Our task is to find, among 10 point defects in crystals that contain aluminium, a crystal with a maximum gap near the Fermi level of 0.8 eV, within 0.1 eV. Each candidate gets its own r2SCAN calculation in the unnamed code. Here is the change in volume per atom for each candidate, taken from earlier calculations.

```
candidate   crystal structure                      defect  change in volume (%)
Al2InSbAs2               P3m1                    11.1% Se                 -0.81
Al8SbAs7                   C2                    7.14% Sn                  1.80
Al2O3                     R3m  Si-doped, cell of 35 atoms                  1.30
ScAl2N3                P6_3mc                     4.17% C                  0.61
Sc3AlInN5                  Cm   O-doped, cell of 30 atoms                 -0.17
AlP               zinc blende                     3.7% Te                  1.37
Al2Ru                    Fddd  Mn-doped, cell of 48 atoms                 -0.33
Al2Ga4P5N                  C2                    8.33% Ge                  0.46
Al4SbAsP2                  Pm  Ge-doped, cell of 32 atoms                  0.00
Li2AlGaO4              C222_1  Cd-doped, cell of 32 atoms                  4.96
```

For point defects in crystals that contain aluminium, earlier results tell us something useful: when the change in volume per atom is larger, the maximum gap near the Fermi level is mostly larger too. So we let the change in volume per atom steer the search.

1. First up is Al2InSbAs2 with 11.1% Se. It comes out at 0.3 eV.
2. That is too low, so we pick a crystal with a larger change in volume per atom: Mn-doped Al2Ru, at -0.33 %, which gives 0.2 eV.
3. Here Mn-doped Al2Ru pulls us away from the target, contrary to what change in volume per atom suggests. So change in volume per atom is not all that matters, and we continue. Since we're below the target, we try Al2Ga4P5N with 8.33% Ge, with its larger change in volume per atom of 0.46 %. It gives 0.8 eV.

The calculation for Al2Ga4P5N with 8.33% Ge gives 0.8 eV, and that meets the target.